## Finding a crystal with a chosen band gap among crystals that contain mercury

There are 13 crystals that contain mercury to choose from. We look for one with a band gap of 0.72 eV, within 0.03 eV. The band gap is calculated with HSEsol in VASP, one candidate at a time. The atomic positions and cells had already been relaxed with r2SCAN.

We already have the mean atomic mass of each candidate. The table shows these values.

```
candidate           mean atomic mass (u)
Mg4Hg2SeS5 (P3m1)                   61.5
HgS (wurtzite)                     116.3
Hg6Te3Se2S (P3m1)                  148.0
Hg8Te7Se (Pmm2)                    161.1
CuAgHgSnSe4 (I-4)                  100.8
HgCdTe2 (P3m1)                     142.1
Cu2HgSiTe4 (I-42m)                 108.3
ZnHgTeSe (R3m)                     118.1
HgPt2Se3 (P-3m1)                   137.9
Cd4Hg2SeS5 (P3m1)                   90.8
HgPt2Te3 (P-3m1)                   162.3
ZnCd2Hg3Te6 (P1)                   138.1
Hg6Sb3As (R-3m)                    164.4
```

We know something about crystals that contain mercury from earlier results. When their mean atomic mass rises, their band gap mostly falls. So a candidate with a higher mean atomic mass likely has a smaller band gap. We begin with ZnCd2Hg3Te6, which gives 0.63 eV. Too low. We move to a lower mean atomic mass and choose HgPt2Se3 (137.9 u). The result is 0.00 eV. The result for HgPt2Se3 moved away from the target. This goes against the rule of thumb. So the mean atomic mass is not all that counts. We continue the search. We are below the target. Next is Cd4Hg2SeS5, with a lower mean atomic mass of 90.8 u. Its result is 0.73 eV. This crystal meets the tolerance. The search ends after three runs.